This section describes a search among 12 crystals that contain cadmium for a mean nearest-neighbour distance of 2.24 Å, with a tolerance of 0.03 Å. Calculations are performed with r2SCAN in VASP, one candidate at a time.

Before the search, the mean atomic mass of each candidate is already available, as shown in the following table.

| candidate | mean atomic mass (u) |
|---|---|
| Cd3HgS4 (P3m1) | 83.3 |
| CdS (P4_2/mnm) | 72.2 |
| CdPbSeS (P6_3mc) | 107.7 |
| CdPbO3 (R-3c) | 73.5 |
| ZnCd3Te4 (Pm-3m) | 114.1 |
| In2CdGeAs4 (I-42m) | 89.3 |
| ZnCd2SeS2 (Imm2) | 72.2 |
| LiCd2Pt (Heusler) | 106.7 |
| ZnCdGe2O6 (R3) | 41.9 |
| BeCd2Te2Se (I-4m2) | 94.7 |
| Be4CdSe3S2 (I-4m2) | 44.9 |
| CdSe (rock salt) | 95.7 |

Earlier results for crystals that contain cadmium show that those with a higher mean atomic mass mostly have a larger mean nearest-neighbour distance. This is used to guide the choice of candidates. The calculation of In2CdGeAs4 is carried out first and gives 2.52 Å. This result is above the target, so a crystal with a lower mean atomic mass is taken next: CdS, whose mean atomic mass is 72.2 u. It gives 2.52 Å. A lower mean atomic mass is sought in the next candidate because the last result lies above the target. This leads to Be4CdSe3S2, with 44.9 u, which gives 2.23 Å. This is within the tolerance around the target of 2.24 Å, so this crystal is the one sought. The search is ended after three runs.